Which of these 14 films that contain germanium has an ionisation energy of 8.756 eV, within 0.200 eV? To find out, we calculate the ionisation energy candidate by candidate, with LDA in VASP 6.6.1. The crystal structures used here had been relaxed beforehand with PBEsol.

Earlier calculations provide the band gap of every candidate, which we collect here.

```
candidate	crystal structure	film	band gap (eV)
Ge2SnSe3(010)	Cm	8.0 Å	0.726
Ge2SiN4(010)	P2_1/m	6.0 Å	1.446
Si2Ge(100)	C2/m	5.8 Å, H-capped	1.404
GeO2(0001)	P3_221	9.5 Å	3.390
SiGe2Sn(11-20)	R3m	8.2 Å, H-capped	0.945
SiGeN2O(100)	P2_1	19.2 Å	2.907
GePbSeS(010)	Pmn2_1	11.5 Å	0.607
SiGe(110)	zinc blende	5.9 Å, H-capped	1.440
GeSn(110)	zinc blende	10.8 Å, H-capped	0.391
SiGeO4(100)	P-42_1m	6.5 Å	2.922
CdGeAs2(110)	I-42d	4.2 Å	0.917
GeSnTeS(11-20)	R3m	6.2 Å	0.355
Ge2BiSbTe5(010)	Cm	6.1 Å	0.687
GeSe2(110)	I-42d	8.1 Å	1.408
```

In earlier results for films that contain germanium, crystals whose band gap is larger mostly have an ionisation energy that is higher. This gives us a reasonable order in which to try the candidates. We begin with GeSn(110), which gives 4.553 eV. This is too low, so we turn to a crystal with a larger band gap: SiGeO4(100), whose band gap is 2.922 eV. It gives 8.850 eV. That matches the target of 8.756 eV, so this is the crystal we wanted, and the search is complete after two runs.